# Finding the crystal among crystals of space group P4/nmm that contain germanium with the wanted maximum zone-centre phonon frequency without LO shift

The aim here is to find, among 9 crystals of space group P4/nmm that contain germanium, one with a maximum zone-centre phonon frequency without LO shift of 449.5 cm⁻¹ to within 7.0 cm⁻¹. Each candidate gets its own r2SCAN calculation in the unnamed code, one after the other. Here is the mean nearest-neighbour distance of every candidate, as found in earlier calculations.

```
candidate  mean nearest-neighbour distance (Å)
MoSiGe                                   2.594
WSiGe                                    2.590
VSiGe                                    2.573
NaMgGe                                   2.887
ZrGeTe                                   2.868
TiRuGe                                   2.586
TaRuGe                                   2.609
RuSiGe                                   2.419
NaZnGe                                   2.735
```

Previous calculations on crystals of space group P4/nmm that contain germanium show a pattern: where the mean nearest-neighbour distance is larger, the maximum zone-centre phonon frequency without LO shift is mostly lower. This steers our choice. The search opens with MoSiGe. Its maximum zone-centre phonon frequency without LO shift is 402.3 cm⁻¹. The result is below the target, so the next pick has a smaller mean nearest-neighbour distance. That is VSiGe, with 2.573 Å, and it gives 376.8 cm⁻¹. With VSiGe, the value went the wrong way. So the mean nearest-neighbour distance is only part of the picture, and we continue. To bring the value up to the target, we chose a crystal with a smaller mean nearest-neighbour distance, namely RuSiGe at 2.419 Å. The result is 453.1 cm⁻¹. That matches the target of 449.5 cm⁻¹, so this crystal is our answer and the search is done.